Which biaxial strain in the (001) plane gives SrClF (P4/nmm) a band gap of 6.518 eV? A deviation of up to 0.008 eV is accepted. The band gap is calculated with r2SCAN in Quantum ESPRESSO. The geometries come from an earlier relaxation with PBEsol. Only -2.4, -1.2, 0, +1.2 and +2.4 % are open to calculation.

At 0 %, the result is 6.558 eV. That is too high. One run does not show which way to go, so we try -2.4 %. This gives 6.476 eV. A straight line through the last two runs reaches the target near -1.2 %. The nearest available setting is -1.2 %, which gives 6.516 eV. This is within the tolerance. The search ends.

The table lists all runs in the order they were made.

| strain (%) | band gap (eV) |
|---|---|
| 0 | 6.558 |
| -2.4 | 6.476 |
| -1.2 | 6.516 |